# Searching crystals of space group Fddd for a given maximum zone-centre phonon frequency without LO shift

Out of 12 crystals of space group Fddd, we want the one with a maximum zone-centre phonon frequency without LO shift of 239 cm⁻¹, within 8 cm⁻¹. Candidates are calculated in turn with MACE-MPA-0, using MACE 0.3.16. Earlier calculations provide the volume per atom for every candidate, listed in the following table.

\begin{tabular}{lr}
\hline
candidate & volume per atom (Å³) \\
\hline
LiAuO & 13.17 \\
HfSi2 & 16.13 \\
Al2Ru & 13.83 \\
LiAuS & 19.65 \\
TaSi2 & 14.52 \\
TiSi2 & 14.00 \\
NbGe2 & 16.40 \\
In2Ru & 18.65 \\
Rb2Pd3Te4 & 31.96 \\
ZrSi2 & 16.32 \\
NbSi2 & 14.77 \\
LiAuTe & 26.80 \\
\hline
\end{tabular}

In earlier results for crystals of space group Fddd, the maximum zone-centre phonon frequency without LO shift was mostly lower where the volume per atom was larger. This tells us which candidate to try next.

We start with Al2Ru: 377 cm⁻¹.

Too high. We move to a larger volume per atom and take LiAuS, with 19.65 Å³, which gives 352 cm⁻¹.

That is too high, so the next pick has a larger volume per atom: LiAuTe, at 26.80 Å³. It gives 291 cm⁻¹.

Above the target, so a larger volume per atom is next: Rb2Pd3Te4 with 31.96 Å³. Result: 188 cm⁻¹.

After four runs, the picture is this: the rule points to a volume per atom somewhere from 26.80 Å³ to 31.96 Å³, and we have no untried candidate inside that range. The nearest result came from Rb2Pd3Te4, with 188 cm⁻¹.